The aim is to find, among 9 crystals that contain gallium, a crystal whose elastic constant C44 is 45.3 GPa to within 2.0 GPa. Each candidate is calculated in turn with PET-OMAD-S using UPET.

The table below lists the formation energy for each candidate, taken from earlier calculations.

| candidate | formation energy (eV/atom) |
|---|---|
| Al2Ga2InSb5 (R3m) | -0.100 |
| MgZrGaRu (F-43m) | -0.334 |
| GaIn4As5 (I-4m2) | -0.208 |
| Ga2InAsP2 (P4mm) | -0.030 |
| LiGa2Rh (Heusler) | -0.568 |
| GaInSb2N4 (R3m) | 0.403 |
| NbGa3 (I4/mmm) | -0.359 |
| AlGaBN3 (P3m1) | -0.841 |
| Al3GaSb4 (P-43m) | -0.117 |

Since earlier results for crystals that contain gallium show that a higher formation energy mostly comes with a lower elastic constant C44, that relation is used to decide which candidate to try.

The first candidate is Ga2InAsP2, and its elastic constant C44 comes out at 15.6 GPa. The result is too low, so a crystal whose formation energy is lower comes next. That is NbGa3 (-0.359 eV/atom), which gives 61.1 GPa. A straight line through the last two results puts the target at a formation energy of about -0.245 eV/atom. Of the remaining candidates, GaIn4As5 comes closest at -0.208 eV/atom, and it gives 34.5 GPa. A linear estimate from the last two results points to a formation energy of roughly -0.269 eV/atom. The nearest remaining crystal is MgZrGaRu (-0.334 eV/atom), and its result is 59.4 GPa. Going by the results so far and the rule that guided the search, the crystal we want should have a formation energy somewhere between -0.334 eV/atom and -0.208 eV/atom, but none of the candidates still untried falls in that range. The closest result came from GaIn4As5, at 34.5 GPa, so this is where the search ends after four runs.